In this example, the question is which of 8 crystals of the CdI2 type has a density of 13.0 g/cm³, within 0.3 g/cm³. We calculate the density for one candidate at a time, using LDA in SIESTA. The following table shows the mean atomic mass of each candidate, known in advance.

```
candidate  mean atomic mass (u)
AgW2                        159
SnS2                         61
TaS2                         82
Ag2Cl                        84
TaSe2                       113
TaTe2                       145
TaO2                         71
Se2C                         57
```

Among crystals of the CdI2 type, those with a higher mean atomic mass have mostly shown a higher density in earlier results. That rule guides the choice here.

As a first try, TaS2 gives 7.7 g/cm³.

This is too low, so a crystal with a higher mean atomic mass is taken next: TaTe2, with 145 u. It gives 9.5 g/cm³.

That falls short, so the next candidate is AgW2, with a higher mean atomic mass of 159 u. Its result is 16.8 g/cm³.

After three runs, it is time to take stock. The rule behind the search, together with the results we have, places the wanted mean atomic mass between 145 u and 159 u. No candidate that is still untried lies in that range. Of everything computed, TaTe2 came nearest, at 9.5 g/cm³.